### Searching crystals of space group P-1 for a target band gap

Which of 13 crystals of space group P-1 has a band gap of 0.68 eV, within 0.10 eV? We calculate the band gap with r2SCAN in VASP, one candidate after another. We use crystal structures that were relaxed beforehand with PBEsol. For all candidates, the mean atomic mass is known in advance, as the following table shows.

| candidate | mean atomic mass (u) |
|---|---|
| NaMn3CrO8 | 28.29 |
| SiGeSn2Se8 | 80.83 |
| Al2Fe3Si3 | 38.22 |
| VCdBiO6 | 52.04 |
| Sn3TeSeS2 | 89.55 |
| Ca2MgP2H4O10 | 17.39 |
| BaSrCu2O4 | 52.00 |
| ZnCuH4S2O10 | 19.84 |
| Ca2MgSb2H4O10 | 26.95 |
| Hf2SiGeO8 | 48.81 |
| LiMn3CrO8 | 27.06 |
| TaVS5 | 56.03 |
| AgAu4 | 179.15 |

For crystals of space group P-1, earlier results link a higher mean atomic mass to a mostly smaller band gap, and the search relies on this link.

We begin with BaSrCu2O4, which gives 0.00 eV.

The result is too low. A lower mean atomic mass points to Al2Fe3Si3, with 38.22 u, and the calculation gives 0.39 eV.

Drawing a straight line through the two latest results, we expect the target at a mean atomic mass of about 27.97 u. We take NaMn3CrO8, at 28.29 u the closest left, and obtain 0.65 eV.

The result matches the target within the tolerance, which identifies this crystal as the one sought.